We look for the biaxial strain in the (001) plane at which the volume per atom of BaTiO3 (cubic perovskite) reaches 12.79 Å³, within 0.03 Å³, using PBE in VASP 6.6.1. Runs can only be done at -2, -1, 0, +1 and +2 %.

A first run at 0 % returns 13.12 Å³. It is known that stretching a crystal usually gives it more volume. As the current value is too high, the search moves to -1 % and obtains 12.96 Å³.

From a straight line through the two latest results, the target should lie near -2.1 %. The closest setting, -2 %, gives 12.80 Å³. The target of 12.79 Å³ is thus met within the tolerance after three runs.